Searching crystals of three elements for a chosen maximum zone-centre phonon frequency without LO shift

The goal here is to find, among 10 crystals of three elements, a crystal with a maximum zone-centre phonon frequency without LO shift of 121.5 cm⁻¹, within 20.0 cm⁻¹. Each candidate is calculated separately with PET-OMat-S+D3(BJ) in UPET 0.3.1.

The table below collects the bulk modulus of the candidates, taken from earlier calculations.

```
candidate  structure  bulk modulus (GPa)
In3Se2S           Cm                  28
B4AsP3           R3m                 151
TaNbP2            C2                 208
LuScCl6           R3                  15
MgGeN2          R-3m                 179
Zn3HgTe4        P3m1                  45
ZnCdO2          P3m1                 110
GeSnO4          Cmmm                 197
Cs3BrCl2        Immm                  13
Sb6Te8S         C2/m                  26
```

Earlier results for crystals of three elements show that those with a higher bulk modulus mostly have a higher maximum zone-centre phonon frequency without LO shift. We use this to guide the choice of the next candidate.

We begin with TaNbP2. Its maximum zone-centre phonon frequency without LO shift comes out as 421.9 cm⁻¹.

The value lies above the target. We therefore choose a crystal with a lower bulk modulus, namely ZnCdO2 (110 GPa), which gives 530.3 cm⁻¹.

The result for ZnCdO2 moved away from the target, against the rule of thumb. So the bulk modulus is not all that counts. The search goes on. Since the result is above the target, we look for a lower bulk modulus. LuScCl6, at 15 GPa, gives 308.2 cm⁻¹.

That is too high. Moving to a lower bulk modulus, we take Cs3BrCl2, whose bulk modulus is 13 GPa. Its result is 114.8 cm⁻¹.

The search ends here, as this crystal matches what we were looking for.